The mean nearest-neighbour distance of Mg4ZnO5 (C2/m) is to be brought to 2.012 Å, within 0.007 Å. The required thickness of a film with (100) faces is found by runs with SevenNet-l3i5+D3(BJ), done in SevenNet 0.13.0. No settings other than 4.3, 8.6, 12.9 and 17.2 Å can be used for the runs.

The search is started at 4.3 Å. The result is 1.889 Å. Too low a value was returned by the first run. That run had been made at an extreme setting. For this reason the remaining candidates all lie on one side, and 8.6 Å is taken next. The result is 1.982 Å. Moving on in the same direction, 12.9 Å is tried. It gives 2.011 Å. This is within the tolerance, and the search ends.